The volume per atom of Nb2W2TeSe7 (Pm) is to be brought to 23.0 Å³, within 0.1 Å³, by choosing the biaxial strain in the (001) plane. Each run is an r2SCAN+D3(BJ) calculation in VASP 6.6.1. The available settings are -3, -1.5, 0, +1.5 and +3 %. Runs cannot be performed anywhere else.

Starting at 0 %, the calculation gives 21.9 Å³. The value so far is too low. Since stretching a crystal usually gives it more volume, the next setting to try is +3 %, which gives 22.9 Å³. That is close enough to the target, so we stop here.